The goal is a transverse strain of -0.238 % for Sr2RuSnO6 (I4/m), within 0.050 %. We look for the strain along [001] under uniaxial stress that gives it. The runs use PBEsol in VASP. Nothing between the listed points is computed. The available settings are -1.6, -0.8, +0.8 and +1.6 %.

Start with -1.6 %. The value comes out at 0.517 %. The value came out too high. What we know is that a crystal that is stretched in one direction usually shrinks across it. So -0.8 % is the sensible next step. It gives 0.258 %.

Use the last two points for a linear estimate. That gives about +0.73 %. The available setting nearest to it is +0.8 %, with -0.246 %. This is close enough to -0.238 %. We are done, after three runs.